## Choosing the biaxial strain in the (001) plane that gives ZrSi2SnO8 (Immm) a target mean nearest-neighbour distance

Let us find the biaxial strain in the (001) plane at which ZrSi2SnO8 (Immm) reaches a mean nearest-neighbour distance of 1.7851 Å, to within 0.0050 Å. We try settings one at a time, calculating each with LAMMPS 22 Jul 2025 at the rigid-ion Morse level. For this exercise, a calculation can be done at -4.5, -3, -1.5 and 0 %, but not in between or beyond these values.

The first run, at 0 %, gives 1.8437 Å. The value so far is too high. Since stretching a crystal usually moves its atoms apart, the next setting should be -3 %. It gives 1.7971 Å. We moved in the right direction, just not far enough. The next run, at -4.5 %, gives 1.7742 Å. Settings -4.5 % and -3 % sit next to each other and bracket the target of 1.7851 Å, but both results fall outside the tolerance. So there is no setting to report, only the closest one, -4.5 %, which gives 1.7742 Å. Interpolating linearly between the two gives an estimate of about -3.8 %.